Finding the biaxial strain in the (001) plane that gives W2C (Pbcn) a chosen volume per atom

The question is: what biaxial strain in the (001) plane brings the volume per atom of W2C (Pbcn) to 12.704 Å³, to within 0.010 Å³? The calculations use MACE-MPA-0 in MACE. Only the following settings can be used in a run: -2.4, -1.6, -0.8 and 0 %.

We start at -2.4 %. The result is 12.410 Å³. At this point the result is too low. It is known that stretching a crystal usually gives it more volume. Applying this, the next setting is -0.8 %, and the run gives 12.609 Å³. The linear estimate from the last two runs is about -0.04 %. At 0 %, the nearest available setting, the result is 12.708 Å³. This is within the tolerance, so the search ends.